The workflow varies the share of P replaced by Bi for BaNaP (P-62m). It stops when the calculated maximum zone-centre vibration frequency is within 4.00 cm⁻¹ of 198.85 cm⁻¹. All runs use PBEsol in the unnamed code. Calculations are restricted to the settings 0, 33.3, 66.7 and 100 %.

The search starts at 100 %. The result is 170.92 cm⁻¹. An extreme setting was used first. Its result is too low. This leaves the settings on one side only. The workflow selects 66.7 % from them and obtains 178.52 cm⁻¹. The change moved the value toward the target without reaching it. The next run continues in the same direction, at 33.3 %. It gives 185.49 cm⁻¹. The value approached the target but did not reach it. The setting is moved further, to 0 %. There the value is 207.84 cm⁻¹. No available setting meets the tolerance. The neighbouring settings 0 % and 33.3 % give results on either side of 198.85 cm⁻¹. Of the two, 0 % comes closest, with 207.84 cm⁻¹. Linear interpolation places the target near 13 %.